At which biaxial strain in the (0001) plane does the density of states near the Fermi level of YNi5 (P6/mmm) equal 1.077 states/eV per atom, within 0.008 states/eV per atom? Calculations with PBEsol in VASP settle it. The search is limited to 0, +1, +2 and +3 %. Runs cannot be made at any other setting.

The first run is at 0 %. It gives 1.033 states/eV per atom. The first run used the setting at one end of the range. Its value was too low. Only settings on one side remain. The next run uses +2 %. It gives 1.095 states/eV per atom. The last two runs define a straight line. It meets the target near +1.4 %. The run is made at +1 %, the nearest setting, and gives 1.056 states/eV per atom. No setting meets the target. Its value, 1.077 states/eV per atom, falls between the results for +1 % and +2 %. These two settings are neighbours. Both miss by more than the tolerance. +2 % comes closest, with 1.095 states/eV per atom. Linear interpolation puts the target at about +1.5 %.